Goal: a band gap of 1.624 eV for MoTe2 (single layer), within 0.010 eV, by adjusting the biaxial strain in its plane. All runs use HSE06@PBE in GPAW 26.7.0. The crystal structures used here had been relaxed beforehand with PBEsol. Runs are possible at 0, +1.2, +2.4 and +3.6 %, and at no settings outside this list.

Starting at 0 %, I get 1.681 eV. Because the first run, at the end of the range, gave a value that was too high, I could only move in one direction. I chose +2.4 % and obtained 1.511 eV. Drawing a straight line through the last two points, I expect the target at about +0.8 %. The run at +1.2 %, the nearest setting, gives 1.626 eV. With that, the target is met and no further runs are needed.